Using rSCAN in GPAW, we look for the biaxial strain in its plane that brings the ionisation energy of AsP (single layer) to 4.795 eV, within 0.020 eV. PBEsol supplies the relaxed structures on which these calculations rest. We treat the settings as a discrete list: -1.5, -0.75, 0, +0.75 and +1.5 %. A run at any value outside this list is not possible.

The first run, at 0 %, gives 4.756 eV. The result is below the target. To find the direction, we run at −0.75 % as well, and obtain 4.658 eV. The last step goes the wrong way, so we try +1.5 %, on the other side. It gives 4.937 eV. We now know the target falls between 0 % and +1.5 %. At +0.75 % we obtain 4.852 eV. The target, 4.795 eV, lies between the results for 0 % and +0.75 %, but neither is within the tolerance. The closest is 0 %, with 4.756 eV. A straight line between the two results reaches the target at about +0.30 %.